**The pressure needed for a given band gap of CdS (zinc blende)**

The aim is a band gap of 1.174 eV for CdS (zinc blende), within 0.010 eV, by changing the pressure. Each setting was calculated with PBE, using VASP. One thing to be aware of is that the setting cannot be varied freely. Runs are possible at 0, 2, 4 and 8 GPa and at no other values.

I started at 2 GPa, which gives 1.110 eV.
Too low so far. To see which way the value moves, a second run was made at 4 GPa, with the result 1.175 eV.
This result is within the tolerance, which ends the search.